### Screening crystals that contain silver by longitudinal speed of sound

Which of these 17 crystals that contain silver has a longitudinal speed of sound of 2.896 km/s, give or take 0.070 km/s? We work through them one by one with PET-MAD-S 1.6 runs in UPET. From earlier calculations we already know the volume per atom for every candidate. Here they are:

```
candidate            volume per atom (Å³)
InCuAg2Au (R3m)                    17.549
RbAgS (P4/nmm)                     25.598
YAgSi (P-62m)                      20.064
Al2CuAg (Imm2)                     14.995
AlGaAg2S4 (I-4)                    21.401
Na2AgAs (Cmcm)                     22.710
LuZnAgP2 (P3m1)                    18.644
CaZrAg2Pb2 (P-62m)                 23.677
Cs2AgAsCl6 (P4/mmm)                28.680
Na4Ag2SbAs (Amm2)                  24.447
Zn2AlAgSe4 (I-42m)                 23.642
Ca2InAgSe4 (I-42m)                 31.614
Ca6Ag6SbAsP4 (P-6)                 21.004
InCuAgSn (Pm)                      20.190
Ag3Te2C3SN3 (Cm)                   27.138
Ba2Ag2BiSb (P-3m1)                 32.523
AgBO2 (I-42d)                       9.225
```

Earlier results for crystals that contain silver show that those with a larger volume per atom mostly have a lower longitudinal speed of sound, which helps pick the next candidate. The first run is Na2AgAs, giving 3.518 km/s. Since the value exceeds the target, the next candidate is RbAgS, whose volume per atom is larger at 25.598 Å³. Its result is 3.129 km/s. Drawing a straight line through the two latest points suggests a volume per atom near 27.328 Å³. So next is Ag3Te2C3SN3 (27.138 Å³): 2.944 km/s. So this crystal is the one the search was after. Done after three runs.